Among 12 crystals of space group R3m that contain chlorine, a crystal with a mean nearest-neighbour distance of 2.3577 Å, within 0.0400 Å, is sought. Calculations with SevenNet-l3i5+D3(BJ) in SevenNet are carried out for one candidate after another. The mean atomic mass of each candidate is already known and is listed below.

| candidate | mean atomic mass (u) |
|---|---|
| RbClO3 | 34 |
| Cs2SnI3Cl3 | 97 |
| CsGeCl3 | 62 |
| CuHClF | 30 |
| ZrHfN2Cl2 | 61 |
| Cs2PbI3Cl3 | 107 |
| RbLiBrCl | 52 |
| Cs2GeI3Cl3 | 92 |
| Zr2BrN2Cl | 54 |
| Cs2HfI3Cl3 | 103 |
| Cd2AsCl | 84 |
| Mg2PCl | 29 |

For crystals of space group R3m that contain chlorine, earlier results indicate that the mean atomic mass and the mean nearest-neighbour distance mostly rise together. Candidates were therefore chosen on this basis.

For the first candidate, Cs2PbI3Cl3, a value of 2.9994 Å is found. Since the value is too high, a candidate with a lower mean atomic mass is chosen. ZrHfN2Cl2 (61 u) gives 2.3306 Å. The target of 2.3577 Å is matched within the tolerance by this crystal, and the search was closed after two runs.